Among 11 crystals of four elements, one with a formation energy of −2.55 eV/atom (tolerance 0.10 eV/atom) is wanted. Candidates are calculated singly with LDA in Quantum ESPRESSO 7.5. The volume per atom of each candidate is known from earlier calculations:

```
candidate,structure,volume per atom (Å³)
KLiPb2Cl6,P4/mmm,33.184
In2AgAuPt4,P4/mmm,15.954
Sr2CaPb3O9,Cmmm,14.578
Sc2TiZnO6,R3,10.608
TiTaPN,I-4m2,12.654
ZrHfCN,R3m,11.826
Zr2HfTiSi4,Pmm2,16.399
ScAl2GaO6,R3,9.324
La2TiVO6,Fm-3m,11.365
ReWSeS3,P3m1,17.357
ZrTiGe2O6,P4mm,12.588
```

For crystals of four elements, earlier results link a larger volume per atom to a higher formation energy in most cases. This trend guides which candidate is tried next.

The first candidate is ScAl2GaO6, with a formation energy of −3.21 eV/atom. The value falls short. ZrTiGe2O6, with a larger volume per atom of 12.588 Å³, is tried next and gives −2.54 eV/atom. The search therefore ends here, with this crystal as the one sought.